# Choosing the biaxial strain in the (001) plane for a target density in NbP (I4_1md)

Our goal here: a density of 6.314 g/cm³ for NbP (I4_1md), within 0.008 g/cm³, by choosing the right biaxial strain in the (001) plane. All runs are done with PET-OMat-S in UPET. You can pick from 0, +0.75, +1.5 and +2.25 %, and no other settings are possible for the runs.

Our starting point is 0 %, with a result of 6.367 g/cm³. The result so far is too high. Since stretching a crystal usually lowers its density, the next run uses +1.5 %, which gives 6.265 g/cm³. A straight line through the last two runs reaches the target at about +0.78 %. The nearest setting available is +0.75 %, which gives 6.316 g/cm³. We stop at +0.75 %, where the value of 6.316 g/cm³ meets the target. In total we made three runs.